This section searches 10 crystals of space group P3m1 for one with a volume per atom of 25.488 Å³, to within 0.800 Å³. Candidates are calculated one at a time with PBEsol in GPAW 26.7.0.

Each candidate's mean atomic mass is known from the outset and is listed below.

```
candidate,mean atomic mass (u)
CdSnTeS,97.7
Ti3Ta5C4,91.4
YScAlN3,33.8
TiNb3Al2C2,50.6
Mg2Hg4Te3Se3,122.6
CuRh,83.2
InBSb2,92.3
SnPb5TeSe5,139.8
CdSiTeC,70.0
AlCuO2,30.6
```

Earlier results for crystals of space group P3m1 indicate that a higher mean atomic mass mostly goes together with a larger volume per atom. The choice of candidates was based on this.

The search begins with CdSnTeS, for which the calculation gives 32.189 Å³.

The value exceeds the target, and the search therefore moves to a lower mean atomic mass. For CdSiTeC, with a mean atomic mass of 70.0 u, the result is 21.604 Å³.

A straight line through the last two results puts the target at a mean atomic mass of about 80.2 u. Of the remaining candidates, CuRh comes nearest, with 83.2 u, and it gives 12.769 Å³.

The result for CuRh moved away from the target, contrary to the rule of thumb, which shows that the mean atomic mass is not the only factor. The search nevertheless continues. With the result too low, InBSb2 is chosen next for its higher mean atomic mass of 92.3 u. It gives 25.060 Å³.

This crystal is therefore the one that was sought, found after four runs.